The question was which of these 9 crystals of space group P4/mmm has a Drude plasma energy of 7.031 eV, give or take 0.100 eV. I ran the candidates one by one with LDA in VASP.

Here is the Fermi velocity of each candidate from earlier calculations.

```
candidate	mean Fermi velocity (×10⁵ m/s)
TiAl2Ni	3.828
AuPt	5.186
AgPt	5.510
RhW	7.823
IrW	8.112
TiGa	4.249
CoW	5.172
NiMo	3.928
ZnPt	11.789
```

The choice follows a trend seen for crystals of space group P4/mmm: where the Fermi velocity is higher, the Drude plasma energy is mostly higher too.

I started with TiAl2Ni, which gave 4.387 eV. That is too low, so I picked a crystal with a higher Fermi velocity: RhW, at 7.823 ×10⁵ m/s. It gave 7.427 eV. The value was too high, so the next candidate needed a lower Fermi velocity. AgPt has 5.510 ×10⁵ m/s. Its result was 7.051 eV. This one fits, so I stopped here.